On the biaxial strain in the (001) plane required for a given band gap of BaSrZr2O6 (Amm2)

This section seeks the biaxial strain in the (001) plane that brings the band gap of BaSrZr2O6 (Amm2) to 2.82 eV within 0.02 eV, using a series of PBEsol calculations in VASP 6.6.1. The set of settings at which calculations were possible is limited to 0, +1.2, +2.4 and +3.6 %.

A first run is made at 0 %, giving 3.24 eV. A value that is too high at an extreme setting leaves only one direction open. Accordingly, +1.2 % was examined next, and it gave 3.12 eV. A straight line through the preceding two runs meets the target at approximately +4.2 %. Since +3.6 % is the nearest setting available, the calculation is made there, giving 2.81 eV. The result is therefore within the tolerance, and the search concludes.